We look among 8 crystals that contain indium for one with a maximum zone-centre phonon frequency without LO shift of 277 cm⁻¹, within 20 cm⁻¹. The maximum zone-centre phonon frequency without LO shift is calculated for one candidate at a time, with PET-MAD-S 1.6 in UPET. Below, each candidate appears with its known mean atomic mass.

```
candidate	structure	mean atomic mass (u)
In6SbAs5	Pm	98.77
InCuAu	half-Heusler	125.11
ScInO3	P6_3/mmc	41.55
GaIn4As2P3	R3m	77.18
Sc6InN7	R-3m	34.47
AlIn2P2N	P3m1	55.43
In2AsP	Pca2_1	83.88
Mg2InN	Cmcm	44.36
```

Among crystals that contain indium, those with a higher mean atomic mass mostly have a lower maximum zone-centre phonon frequency without LO shift, according to earlier results. The search uses this trend. A first calculation, for Mg2InN, gives 572 cm⁻¹. Too high, so a crystal with a higher mean atomic mass is tried: In2AsP, at 83.88 u, which gives 313 cm⁻¹. Linear estimate: a mean atomic mass of about 89.37 u. Nearest remaining candidate: In6SbAs5, at 98.77 u. Result: 214 cm⁻¹. We report a negative result. Based on the data and the selection rule, the sought crystal should have a mean atomic mass from 83.88 u to 98.77 u. The remaining candidates all lie outside this interval. In2AsP came closest, with 313 cm⁻¹.